Choosing biaxial strain in the (001) plane to set the density of Ga2BP3 (Imm2)

The aim is to find the biaxial strain in the (001) plane at which Ga2BP3 (Imm2) has a density of 3.97 g/cm³, to within 0.01 g/cm³. I use MACE-MPA-0 in MACE 0.3.16. Available settings: -3, -1.5, 0, +1.5 and +3 %. Calculations at other settings are not possible.

Run one, at 0 %: 3.85 g/cm³. My current result is too low, and stretching a crystal usually lowers its density. I therefore chose -3 % and obtained 3.97 g/cm³. The value is close enough to 3.97 g/cm³, so I end the search after two runs.